For 9 crystals that contain germanium, the electron–phonon coupling constant is not yet known. The crystal that reaches 0.21, within 0.02, is located by calculating the candidates successively with PBEsol in the unnamed code. The table below gives, for each candidate, the Drude plasma energy obtained in earlier calculations.

```
candidate          Drude plasma energy (eV)
NbWSi2Ge2 (Cmmm)                      4.186
CaGe (Cmcm)                           3.240
ZrGeSb (P4/nmm)                       4.377
TaRuGe (P-6m2)                        5.742
TiNbSi2Ge2 (F222)                     4.167
CaNi2Ge2 (I4/mmm)                     5.317
SrPd2Ge2 (I4/mmm)                     5.423
WMoSi2Ge2 (P4mm)                      2.512
PtGe2 (Pnnm)                          4.320
```

Earlier results for crystals that contain germanium show that those with a higher Drude plasma energy mostly have a larger electron–phonon coupling constant. This guides the choice of candidates. The search begins with ZrGeSb. Its electron–phonon coupling constant is calculated to be 0.31. This is too high, so a crystal with a lower Drude plasma energy is taken next: TiNbSi2Ge2, whose Drude plasma energy is 4.167 eV. It gives 0.21. Since this result is within the tolerance, the crystal in question is the one looked for.